## Si4Ge4Sn3C3 (R3m): the pressure needed for a target lattice parameter c

This search finds the pressure that gives Si4Ge4Sn3C3 (R3m) a lattice parameter c of 82.0901 Å, within 0.1000 Å. Each run is an rVV10 calculation in the unnamed code. Only the settings 0, 2, 4 and 6 GPa can be computed.

Run one, at 0 GPa: 83.0928 Å. So far the result is too high. Because pressure usually shortens the lattice parameters, the search moves to 2 GPa. The result there is 82.0447 Å. This is within the tolerance, so the search ends.